It is to be found which of 9 crystals of three elements reaches a maximum zone-centre phonon frequency without LO shift of 628.38 cm⁻¹ to within 20.00 cm⁻¹. For this, PBEsol calculations in the unnamed plane-wave code are run on one candidate at a time.

For each candidate, the bulk modulus has been determined in earlier calculations. These values are collected in the table below.

| candidate | bulk modulus (GPa) |
|---|---|
| TiTa2Mo3 (P4/mmm) | 222.7 |
| TiCoN2 (P3m1) | 263.9 |
| Cs5RbBr6 (P-3m1) | 12.7 |
| NbCu2Ir (P4/mmm) | 217.2 |
| VMoN2 (Imm2) | 371.7 |
| Ta2SiGe (Cmmm) | 183.6 |
| NiCu2Pt (I4/mmm) | 213.0 |
| WMoSi4 (Cmmm) | 226.3 |
| NbAlRh2 (P4/mmm) | 229.2 |

For crystals of three elements, it is known from earlier results that a higher bulk modulus mostly goes with a higher maximum zone-centre phonon frequency without LO shift. Candidates are chosen with this in mind.

1. A first calculation was made for NbCu2Ir, giving 240.93 cm⁻¹.
2. To bring the result up, a candidate with a higher bulk modulus is needed. The next calculation is for VMoN2, with a bulk modulus of 371.7 GPa, and gives 642.57 cm⁻¹.

With this result, the crystal sought is identified, and the search is stopped.